### Searching crystals of space group Pnma for a given band gap

Here we look for a crystal among 11 crystals of space group Pnma with a band gap of 4.520 eV, within 0.200 eV, calculating the band gap with LDA in CP2K candidate by candidate. All calculations start from structures that had already been relaxed with r2SCAN. The table below gives the known mean atomic mass for each candidate.

| candidate | mean atomic mass (u) |
|---|---|
| CuBiS2 | 84.2 |
| K2ZrO3 | 36.2 |
| BiSeI | 138.3 |
| TlAgSe | 130.4 |
| CaTiO3 | 27.2 |
| ZnAsS | 57.5 |
| K2PO3F | 25.2 |
| Sc2O3 | 27.6 |
| ScGaO3 | 32.5 |
| YAl3Ni | 45.7 |
| CaCO3 | 20.0 |

Earlier results for crystals of space group Pnma show that those with a higher mean atomic mass mostly have a smaller band gap, which helps guide the choice.

The first crystal calculated is TlAgSe. Its band gap is 0.436 eV. The value falls short, so the search turns to K2ZrO3, whose mean atomic mass is lower at 36.2 u. Its result is 3.625 eV. That is too low, so the next candidate has a lower mean atomic mass: K2PO3F, with 25.2 u. It gives 4.420 eV. That matches 4.520 eV within the tolerance, so this crystal is the one sought, found after three runs.